The search covers 12 crystals that contain tantalum and seeks an elastic constant C11 of 101 GPa, within 10 GPa, using GFN1-xTB in tblite 0.8.0 for one candidate after another.

Earlier calculations provide the volume per atom of every candidate. The table shows these values.

| candidate | structure | volume per atom (Å³) |
|---|---|---|
| TaSi5C6 | P31m | 11.8 |
| TaW6 | I4/mmm | 16.8 |
| TaMo3S8 | P-6m2 | 17.6 |
| TaRu11 | R32 | 14.1 |
| TaWMo2S8 | P-6m2 | 17.3 |
| TaSi3Ge4 | P-43m | 22.9 |
| TaSi4Ge5 | I-4m2 | 22.7 |
| TaSi4C5 | R3m | 11.8 |
| TaW3S8 | P-6m2 | 17.0 |
| TaNb6 | I4/mmm | 18.7 |
| TaSi3Ge3C | P3m1 | 19.2 |
| TaSi5C6 | P3m1 | 11.7 |

For crystals that contain tantalum, earlier results link a larger volume per atom to a lower elastic constant C11 in most cases. The choice of the next candidate follows this trend.

TaWMo2S8 comes first and gives 163 GPa.

That is too high, so the next candidate has a larger volume per atom: TaNb6, with a volume per atom of 18.7 Å³. It gives 157 GPa.

Since the value lies above the target, the search picks TaSi3Ge3C, whose volume per atom of 19.2 Å³ is larger. It gives 143 GPa.

Too high. A candidate with a larger volume per atom follows, namely TaSi4Ge5 at 22.7 Å³, and yields 110 GPa.

This matches the target of 101 GPa, and the search ends after four runs.